## Pressure and the lattice parameter c of H4SeCN2 (P2_12_12)

This entry tracks a search over pressure for H4SeCN2 (P2_12_12). The target is a lattice parameter c of 5.6596 Å within 0.0070 Å, and each run uses rVV10 in VASP. We can run at 0, 1, 2 and 3 GPa, with nothing in between.

Starting point 2 GPa yields 5.6156 Å.

Result too low at this point. It is known that pressure usually shortens the lattice parameters. Following that, 0 GPa was tried and gave 5.7168 Å.

The target should fall at about 1.1 GPa, going by a straight line through the last two runs. 1 GPa is the nearest available choice and gives 5.6597 Å.

Close enough to 5.6596 Å. Done after three runs.